Among 12 crystals that contain zinc, I'm looking for one whose elastic constant C11 comes to 87.30 GPa, within 4.00 GPa. Method: MACE-MPA-0 in MACE 0.3.16, one candidate per run. For each candidate, the volume per atom from earlier calculations is as follows.

| candidate | structure | volume per atom (Å³) |
|---|---|---|
| Zn4Hg4TeSe3S4 | P3m1 | 26.073 |
| Ca3ZnO | Pm-3m | 22.810 |
| Mg2Zn3Se4S | R3m | 24.367 |
| Zn3Cd2Te3Se2 | R3m | 29.868 |
| Zn3SiO5 | P4/nmm | 11.010 |
| Li4ZnP2 | R-3m | 18.101 |
| ZnCoTe2 | R-3m | 21.181 |
| Mn3Zn4Re | P4/mmm | 13.873 |
| Zn4CdAu2Ir | R-3m | 15.969 |
| Y3Zn2Pd | P4/mmm | 22.516 |
| Ca2ZnCl2O2 | I4/mmm | 16.687 |
| ZrZn4Bi2P2 | P4/mmm | 23.314 |

Guide for the choice: in earlier results for crystals that contain zinc, those with a larger volume per atom mostly have a lower elastic constant C11. Candidate 1 is Y3Zn2Pd, with an elastic constant C11 of 102.30 GPa. The result is above the target, so the next candidate should have a larger volume per atom. Mg2Zn3Se4S has 24.367 Å³ and comes out at 89.74 GPa. This crystal fits the target of 87.30 GPa. The search ends here.